The search concerns which of 11 crystals of two elements has a density of 7.968 g/cm³ to within 0.300 g/cm³. Candidates are evaluated one by one using r2SCAN-L in VASP.

For every candidate, the mean atomic mass is already available and is listed below.

```
candidate         mean atomic mass (u)
Ag2Au (Cmcm)                    137.57
NbAs (I4_1md)                    83.91
GaSe (I4/mmm)                    74.35
AuSi (NiAs type)                112.53
Hf2C (CdI2 type)                123.00
Cu3N (ReO3 type)                 51.16
Hf3Pt (Pm-3n)                   182.64
AlAu2 (I4/mmm)                  140.31
Nb3Sn (Pm-3n)                    99.36
NiGe (CsCl type)                 65.66
MgS (R3m)                        28.18
```

Among crystals of two elements, a higher density has mostly been found together with a higher mean atomic mass in earlier work. The selection is guided accordingly.

For Hf3Pt, chosen as the starting candidate, the density is found to be 15.493 g/cm³. Since this result is too high, a crystal with a lower mean atomic mass is selected next: Nb3Sn, with 99.36 u, which gives 8.800 g/cm³. A linear estimate from the last two results puts the target near a mean atomic mass of 89.01 u. The nearest remaining candidate, NbAs, with 83.91 u, yields 7.849 g/cm³. This result is within the tolerance, so this crystal was identified as the one sought.